# A target volume per atom among crystals that contain lead

I searched 11 crystals that contain lead for a volume per atom of 14.53 Å³, allowing 0.70 Å³ either way, calculating one candidate at a time with MACE-MPA-0 in MACE 0.3.16. The table below gives the known mean atomic mass of every candidate.

\begin{tabular}{lrr}
\hline
candidate & structure & mean atomic mass (u) \\
\hline
PbCO3 & Pnma & 53.44 \\
MoPb2 & I4/mmm & 170.12 \\
Si4GePbN8 & Pm & 36.02 \\
PbCl2 & rutile & 92.70 \\
Pb2SO5 & C2/m & 65.81 \\
Zn2Pb2SeS3 & P3m1 & 90.04 \\
HfPbO3 & cubic perovskite & 86.74 \\
Ru3Pb2Se2 & R-3m & 125.08 \\
TiAl2PbO6 & I-42m & 40.50 \\
Cd2Pb4TeSe4S & Amm2 & 127.43 \\
Ba4Zr5PbO15 & Cmmm & 58.10 \\
\hline
\end{tabular}

I chose candidates using a trend from earlier results for crystals that contain lead. Within this group, a higher mean atomic mass is mostly accompanied by a larger volume per atom.

First I calculated TiAl2PbO6 and got 10.45 Å³.

To bring the value up, I turned to a crystal with a higher mean atomic mass. That was Pb2SO5, at 65.81 u, which gave 16.78 Å³.

A linear estimate from the last two results points to a mean atomic mass of about 56.81 u. Among those left, Ba4Zr5PbO15 with 58.10 u comes closest, and its result was 15.32 Å³.

Too high. I picked PbCO3 next, with a lower mean atomic mass of 53.44 u, and obtained 14.36 Å³.

That matches the target of 14.53 Å³ within the tolerance, which makes this crystal the one sought. The search took four runs.